Finding the pressure at which PtS (P4_2/mmc) reaches a set elastic constant C44

For PtS (P4_2/mmc), find the pressure at which the elastic constant C44 comes to 23.99 GPa within 0.50 GPa. Each run is a calculation with PBEsol in Quantum ESPRESSO 7.5. Results can be obtained for 0, 3, 6 and 12 GPa, and for no other settings.

To begin, 0 GPa is tried, giving 28.37 GPa. Result of the first run: too high, at an extreme setting. That leaves the settings on one side only. Next: 3 GPa, which gives 26.05 GPa.

The straight line through the last two points meets the target near 5.7 GPa. Next, then, is 6 GPa, with 23.64 GPa. Here the result meets the target of 23.99 GPa within the tolerance, and the search is finished.